I looked for the pressure at which the volume per atom of CrAs (Pnma) hits 13.65 Å³ (tolerance 0.01 Å³), using PBEsol in the unnamed code. Runs are only available at 0, 0.3, 0.7 and 1.5 GPa.

Starting at 0 GPa: 13.71 Å³.

So far the result is too high. Because pressure lowers the volume per atom, the setting moves to 0.3 GPa, which gives 13.68 Å³.

Drawing a straight line through the last two results gives about 0.60 GPa. At 0.7 GPa, the closest setting, the result is 13.65 Å³.

This is within the tolerance, and the search is done.

The runs described above, in order:

| pressure (GPa) | volume per atom (Å³) |
|---|---|
| 0 | 13.71 |
| 0.3 | 13.68 |
| 0.7 | 13.65 |